Using PBE in VASP, we vary the share of Ga replaced by Al for GaInN2 (Pm) until its volume per atom comes to 13.9 Å³, within 0.1 Å³. Runs are possible only at the following settings: 0, 25, 50, 75 and 100 %.

Starting at 50 %, we get 13.5 Å³.
The value is below the target. Since one run gives no direction, we try 0 % next, which gives 13.9 Å³.
That is close enough to the target of 13.9 Å³, and the search stops.